Which biaxial strain in the (11-20) plane gives Ge3N4 (P6_3/m) a density of 5.08 g/cm³, to within 0.01 g/cm³? This is determined by calculations with r2SCAN in VASP 6.6.1. Only the settings 0, +1, +2 and +3 % are available for runs.

A first calculation at 0 % yields 5.26 g/cm³. Stretching a crystal usually lowers its density. With the value too high, +2 % is the next setting, and it yields 5.14 g/cm³.

A straight line through the last two runs reaches the target at about +3.0 %. The nearest available setting is +3 %, which gives 5.08 g/cm³. This matches the target within tolerance. Three runs in total.

The table lists every run above in the order of execution.

```
strain (%)  density (g/cm³)
0                      5.26
2                      5.14
3                      5.08
```